What we want is the strain along [0001] under uniaxial stress at which Gd2C (R-3m) has a density of 8.04 g/cm³, give or take 0.01 g/cm³. To find it, we run PBEsol calculations in the unnamed code. The runs available to us cover -3, -2, -1 and 0 %, and nothing in between.

First we try 0 %, which gives 7.97 g/cm³. With the value too low, and given that stretching a crystal usually lowers its density, the next setting to try is −1 %. It gives 8.04 g/cm³. Close enough to 8.04 g/cm³, and the search ends after two runs.